Among 12 films with (110) faces that contain lead, a crystal is sought whose surface energy is 1.004 J/m², to within 0.030 J/m². For this purpose the surface energy is calculated candidate by candidate with PBEsol using the unnamed code. For each candidate, the mean nearest-neighbour distance has already been calculated. The values are given below.

| candidate | crystal structure | film | mean nearest-neighbour distance (Å) |
|---|---|---|---|
| ZnPdRuPb(110) | P4mm | 9.1 Å | 2.6327 |
| Pb5Te4Se(110) | I4/mmm | 12.8 Å | 3.0286 |
| Ti3Pb2O8(110) | C2/m | 5.3 Å | 1.9174 |
| PbSe(110) | rock salt | 13.1 Å | 2.8845 |
| InPb4Te5(110) | I4/mmm | 12.8 Å | 3.0392 |
| SnPb4Se5(110) | I4/mmm | 9.1 Å | 2.9387 |
| CdPb4Te5(110) | I4/m | 21.2 Å | 3.0198 |
| Pb4TeSe2S(110) | P4mm | 9.2 Å | 2.8708 |
| Pb2SeS(110) | P2/m | 7.4 Å | 2.7398 |
| Pb2TeSe(110) | Pmc2_1 | 9.6 Å | 2.9706 |
| FeRu2Pb(110) | Heusler | 8.8 Å | 2.5570 |
| NaAuPb(110) | Fmmm | 4.9 Å | 2.8485 |

Earlier results for films with (110) faces that contain lead show that those with a larger mean nearest-neighbour distance mostly have a lower surface energy. This is used to guide the choice of candidates.

For the first candidate, CdPb4Te5(110), the calculation gives 0.319 J/m². To raise the result, a crystal with a smaller mean nearest-neighbour distance is required, and FeRu2Pb(110), with 2.5570 Å, is selected. It gives 1.608 J/m². A straight line through the last two results places the target at a mean nearest-neighbour distance of about 2.7739 Å. Of the candidates left, Pb2SeS(110) comes nearest, with 2.7398 Å, and it gives 0.435 J/m². If the last two results are joined by a straight line, the target corresponds to a mean nearest-neighbour distance of about 2.6511 Å. Among the remaining crystals, ZnPdRuPb(110), at 2.6327 Å, lies nearest. It yields 0.999 J/m². Since this value lies within the tolerance, the crystal is identified as the one that was sought, four runs having been made in all.